One candidate at a time, rev-vdW-DF2 calculations in CP2K 2026.2 give the formation energy of 8 crystals of space group P-3m1 that contain nitrogen, until one reaches -2.05 eV/atom within 0.04 eV/atom.

For each candidate, the mean nearest-neighbour distance is already known from earlier calculations:

| candidate | mean nearest-neighbour distance (Å) |
|---|---|
| Zr2SiN3 | 2.105 |
| HfTaN2 | 2.246 |
| ZrWN2 | 2.218 |
| Zr2TiN3 | 2.220 |
| Zr2HfN3 | 2.256 |
| ZrW2N3 | 2.168 |
| ZrNb2N3 | 2.233 |
| TaNbN2 | 2.220 |

The choice of candidate follows a trend from earlier results for crystals of space group P-3m1 that contain nitrogen: where the mean nearest-neighbour distance is larger, the formation energy is mostly lower.

The search starts with TaNbN2, which gives -1.19 eV/atom. Since the value is above the target, a crystal with a larger mean nearest-neighbour distance is chosen next. This is Zr2HfN3, at 2.256 Å, and it gives -2.07 eV/atom. With this value inside the tolerance, the crystal is the one sought, and the workflow finishes after two runs.